## Control of the lattice parameter c of W3Si4Ge2 (Cm) by pressure

PBE calculations with Quantum ESPRESSO locate the pressure giving W3Si4Ge2 (Cm) a lattice parameter c of 9.74 Å (tolerance 0.01 Å). Calculations are available only at 0, 2, 4 and 8 GPa.

The run at 0 GPa returns 9.81 Å. With the value too high, the next step follows from physics: pressure usually shortens the lattice parameters. Hence 2 GPa, giving 9.77 Å. The last two results, joined by a straight line, meet the target near 3.5 GPa. At 4 GPa, the closest available setting, the value is 9.74 Å. This meets the target of 9.74 Å within tolerance, ending the search after three runs.

The table below lists every run in chronological order.

```
pressure (GPa)  c (Å)
0                9.81
2                9.77
4                9.74
```